# Searching crystals of space group F-43m for a wanted mean nearest-neighbour distance

I looked for a crystal among 14 crystals of space group F-43m with a mean nearest-neighbour distance of 2.197 Å within 0.030 Å, calculating one candidate at a time with MACE-MPA-0 in MACE 0.3.16.

Each candidate's mean atomic mass is known beforehand and listed here.

\begin{tabular}{lr}
\hline
candidate & mean atomic mass (u) \\
\hline
FeCuRh4S8 & 56.3 \\
BaCaScTaO6 & 49.9 \\
BaCaNbFeO6 & 42.2 \\
TiSiO4 & 23.3 \\
LiAlPtSn & 86.9 \\
SrCaZrTiO6 & 36.3 \\
LaTiAlSnO6 & 42.8 \\
MnCoNiGe & 61.3 \\
SiSnSe4 & 77.1 \\
ZnCdRh4O8 & 51.2 \\
MnCoIrGe & 94.7 \\
AlCoNiCu & 52.0 \\
BaSrFeBiSe6 & 96.4 \\
BaSnSO6 & 42.7 \\
\hline
\end{tabular}

Earlier results for crystals of space group F-43m point to a rule that holds for most of them: a higher mean atomic mass goes with a larger mean nearest-neighbour distance. The candidates were picked on that basis.

SiSnSe4 comes first. The calculation gives 2.343 Å. That is too high, so the next candidate has a lower mean atomic mass: MnCoNiGe, at 61.3 u. It gives 2.502 Å. Contrary to expectation from mean atomic mass, the result for MnCoNiGe lies further from the target. The search continues with another candidate. Since the value is too high, the next choice is BaCaNbFeO6, whose mean atomic mass is lower at 42.2 u. The result is 2.184 Å. So this crystal is the one that was wanted, and no further candidates need to be checked.